The question: which of 13 films that contain oxygen has an ionisation energy of 2.158 eV, within 0.100 eV? We calculate the ionisation energy with HSEsol in the unnamed plane-wave code, one candidate at a time. The crystal structures had been relaxed beforehand, using PBEsol.

The table lists the band gap of each candidate, as known from earlier calculations.

\begin{tabular}{lrrr}
\hline
candidate & crystal structure & film & band gap (eV) \\
\hline
In2Ag3BiO6(010) & C2/m & 15.3 Å & 2.51 \\
VTlO3(010) & Pbcm & 21.9 Å & 3.84 \\
Ti3Se2O4(001) & – & 7 Å, Se at the surface & 1.42 \\
MgO(110) & rock salt & 11.9 Å & 3.54 \\
SnSiO4(100) & I-4 & 5.3 Å & 4.26 \\
ZrO2(001) & Pnma & 19.4 Å & 5.36 \\
ScZnAlO4(11-20) & R3m & 8.0 Å & 4.72 \\
Cs2O(001) & Pnnm & 10.5 Å & 1.23 \\
ZnO(100) & – & 11 Å, Zn at the surface & 2.58 \\
Zn3CdO4(100) & – & 11 Å, Cd at the surface & 2.12 \\
CuScO2(11-20) & P6\_3/mmc & 4.8 Å & 3.23 \\
MoO2(111) & – & 8 Å, O at the surface & 2.23 \\
BaSrZn2S2O2(010) & Amm2 & 3.9 Å & 3.87 \\
\hline
\end{tabular}

Earlier results for films that contain oxygen show that those with a larger band gap mostly have a higher ionisation energy. We use this to guide the choice.

The first candidate, ScZnAlO4(11-20), comes out at 6.952 eV.

The value is too high. Going to a smaller band gap, the next candidate is Cs2O(001) at 1.23 eV, giving 2.184 eV.

This crystal meets the target, and we stop after two runs.